# Minimum direct gap of CsBr (CsCl type) as a function of biaxial strain in the plane normal to [001]

The aim is to set the biaxial strain in the plane normal to [001] so that CsBr (CsCl type) reaches a minimum direct gap of 4.09 eV, to within 0.02 eV. Calculations with PBE in the unnamed plane-wave code are used for this. Bear in mind that the runs are limited to -2.33, 0, +2.07, +3.08 and +4.18 %.

A first calculation at 0 % gives 4.28 eV.

That is too high. One run cannot show which way to go, so we try a second setting, at +2.07 %. It gives 4.09 eV.

That lies within the tolerance. The search is complete after two runs.